# Screening of crystals that contain sodium for a target mean nearest-neighbour distance

Calculations with r2SCAN in the unnamed code were performed for one candidate at a time, to identify which of 9 crystals that contain sodium has a mean nearest-neighbour distance of 1.4193 Å within 0.0400 Å. The following table lists the known mean atomic mass of each candidate.

```json
[
  {"candidate": "NaLi3H8Cl4O4 (C2/m)", "mean atomic mass (u)": 12.88},
  {"candidate": "NaLuSe2 (R-3m)", "mean atomic mass (u)": 88.98},
  {"candidate": "NaHgAs (P4/nmm)", "mean atomic mass (u)": 99.50},
  {"candidate": "NaLaTa2O7 (I-4m2)", "mean atomic mass (u)": 57.80},
  {"candidate": "KNa2CuO2 (I4mm)", "mean atomic mass (u)": 30.10},
  {"candidate": "NaNbO3 (R3m)", "mean atomic mass (u)": 32.78},
  {"candidate": "NaMgGe (P4/nmm)", "mean atomic mass (u)": 39.98},
  {"candidate": "Na5BrCl4 (I4/mmm)", "mean atomic mass (u)": 33.67},
  {"candidate": "NaLaZrTiO6 (P2/m)", "mean atomic mass (u)": 39.70}
]
```

Earlier results for crystals that contain sodium show that those with a higher mean atomic mass mostly have a larger mean nearest-neighbour distance. This trend guided the choice of candidates.

1. Starting with NaHgAs, the mean nearest-neighbour distance comes out as 2.8883 Å.
2. Since the value exceeds the target, NaLi3H8Cl4O4 was taken next because of its lower mean atomic mass of 12.88 u. The result is 1.4467 Å.

This crystal meets the criterion, and the search stops here.